We want to find the strain along [100] under uniaxial stress at which MgVO2 (C2/m) has a maximum atomic spin moment of 1.982 μB, give or take 0.004 μB. The runs use PBEsol in the unnamed code. Only the following settings are available for runs: -1, 0, +1 and +2 %.

To begin, we calculate at -1 %. The result is 1.924 μB. With the first run at the end of the range already too low, every remaining candidate lies on one side. The workflow picks +1 % and obtains 1.984 μB. Since the value is within the tolerance, the workflow stops at this point. For exactly 1.982 μB, interpolation between the runs gives a setting of roughly +0.93 %.